Sought: the pressure that brings the lattice parameter c of Al2AsP (R3m) to 18.9217 Å, within 0.0200 Å. Each run uses r2SCAN in GPAW 26.7.0. The choice is limited to 0, 1.5, 3 and 6 GPa, since calculations are possible at these settings and at no others.

The first run, at 3 GPa, gives 19.1207 Å. It is known that pressure usually shortens the lattice parameters. Because the current value is too high, the next run used 6 GPa and obtained 18.9323 Å. That result is within the tolerance, and the search stops after two runs.